Using PET-OMAD-S in UPET 0.3.1, I searched for the strain along [100] under uniaxial stress at which TaNb3P4 (C2) has a volume per atom of 15.593 Å³, within 0.009 Å³. Settings other than 0, +0.75, +1.5 and +2.25 % could not be run, so only those values are covered.

I began at 0 % and got 15.540 Å³. Here the physics helps: stretching a crystal usually gives it more volume. With the current value too low, the search moves to +0.75 %, giving 15.599 Å³. With that, the target is met within tolerance and no further runs are needed. To hit 15.593 Å³ exactly, interpolation between runs suggests about +0.674 %.